A chosen bulk modulus sought among crystals that contain barium

A crystal with a bulk modulus of 151 GPa, within 6 GPa, was sought among 11 crystals that contain barium. The bulk modulus was calculated for one candidate after another with PBEsol in the unnamed code. From earlier calculations, the following values of formation energy are available for the candidates:

| candidate | structure | formation energy (eV/atom) |
|---|---|---|
| BaTiO3 | cubic perovskite | -3.22 |
| BaAlSi | P-6m2 | -0.42 |
| BaNbS3 | P6_3/mmc | -1.57 |
| Ba2SrPbI2Cl2F4 | Pm | -2.79 |
| BaTaO3 | cubic perovskite | -2.99 |
| Ba2TiPbO6 | Fm-3m | -2.49 |
| Ba2SnAs2 | Cmc2_1 | -0.92 |
| Ba3Zr2TiO9 | P-3m1 | -3.33 |
| Ba2FePbO6 | Fm-3m | -1.89 |
| BaAlGe | P-6m2 | -0.51 |
| BaMgAgGe2 | I-4m2 | -0.47 |

For crystals that contain barium, a higher formation energy has been found in earlier results to go mostly with a lower bulk modulus. The choice was guided by this.

1. A value of 48 GPa was obtained for BaAlGe, the first candidate.
2. To bring the result up, Ba2TiPbO6 was taken next, as its formation energy of -2.49 eV/atom is lower. It gave 148 GPa.

This crystal is therefore the one that was looked for, and the search was ended there.